**Finding the pressure at which ScAuGe (P6_3mc) reached a chosen volume per atom**

I wanted to know at which pressure the volume per atom of ScAuGe (P6_3mc) would come to 17.9 Å³, within 0.1 Å³. This was worked out with PBE calculations in CP2K. Runs were possible only at the settings 0, 5, 10 and 15 GPa, so the calculations were limited to these values.

A first run was made at 0 GPa. It gave 19.0 Å³.
At this point the value was too high. From physics, pressure lowers the volume per atom. Following this, 10 GPa was run next and gave 17.5 Å³.
A straight line through the last two runs reached the target at about 7.3 GPa. The nearest available setting was 5 GPa, which gave 18.1 Å³.
The search ended without a suitable setting. The target of 17.9 Å³ lay between the results for 5 GPa and 10 GPa, which are neighbouring settings, but neither result was within the tolerance. The closer one was 5 GPa, with 18.1 Å³, and a straight line between the two results reached the target at about 6.7 GPa.